Density of Y2Al5BN8 (P3m1) versus pressure: search for a target value

The density of Y2Al5BN8 (P3m1) should reach 3.817 g/cm³, within 0.010 g/cm³. The pressure needed for this is found by PBE calculations in GPAW 26.7.0. Calculations are available only at 0, 3, 6 and 9 GPa.

The run at 6 GPa comes first and gives 3.953 g/cm³. Because pressure raises the density, a value that is too high points to the next setting, 3 GPa. It gives 3.885 g/cm³. A straight line through the two latest results meets the target near 0.0 GPa, so 0 GPa is run next. It gives 3.815 g/cm³. The result is within tolerance, which ends the search after three runs.